The search covers 15 crystals of four elements, and ends when a candidate with a minimum direct gap of 0.898 eV, within 0.100 eV, is found. Each PBEsol calculation is done in VASP. For reference, the table below lists the volume per atom of every candidate from previous calculations.

\begin{tabular}{lr}
\hline
candidate & volume per atom (Å³) \\
\hline
Mg5HgTeSe5 (P3m1) & 27.75 \\
ScGaBN3 (P-3m1) & 10.62 \\
LuBi2IO4 (P4/mmm) & 17.73 \\
KHSO4 (P2\_1/c) & 14.22 \\
Al2GaB3N6 (Cm) & 8.22 \\
LiLu4AlSe8 (F-43m) & 25.18 \\
Ge4PbTe2Se3 (R3m) & 24.75 \\
Hg3Pb2SeS4 (Imm2) & 29.54 \\
YSc3Al3N7 (R3m) & 10.39 \\
CsGeI2Br (Pmm2) & 38.46 \\
Al4InSb4P (I-4) & 28.09 \\
AlB3P2N2 (R3m) & 9.94 \\
Sr3Hf2TiO9 (P-3m1) & 13.07 \\
HfSi4PbN8 (Pm) & 12.27 \\
AlGa2BP4 (R3m) & 18.01 \\
\hline
\end{tabular}

For crystals of four elements, previous results suggest that the minimum direct gap is mostly smaller when the volume per atom is larger, and the candidates are chosen with this in mind.

First, LiLu4AlSe8 is calculated: 0.597 eV.

This is too low, so a crystal with a smaller volume per atom is tried next: Ge4PbTe2Se3, whose volume per atom is 24.75 Å³. It gives 0.309 eV.

The result for Ge4PbTe2Se3 moved away from the target, against the rule of thumb, so the volume per atom is not all that counts. As the result is too low, the search moves to a smaller volume per atom, choosing AlGa2BP4 (18.01 Å³). This gives 0.858 eV.

This is the crystal that matches 0.898 eV, so the search finishes here.